The aim is a lattice parameter a of 4.949 Å (tolerance 0.004 Å) for V2O3 (R-3c), to be reached by varying the pressure. Calculations use r2SCAN in VASP. No setting other than 0, 3, 6 and 9 GPa can be sampled.

The first run, at 9 GPa, gives 4.917 Å. The value obtained so far is too low. It is known that pressure usually shortens the lattice parameters, so the search moves to 6 GPa and obtains 4.937 Å. From a straight line through the last two runs, the target lies near 4.2 GPa. Running at the nearest setting, 3 GPa, yields 4.959 Å. Between the neighbouring settings 3 GPa and 6 GPa, the results enclose the target of 4.949 Å without either falling inside the tolerance. The best available value is 4.959 Å, obtained with 3 GPa. Interpolating linearly, the target would be reached at about 4.4 GPa.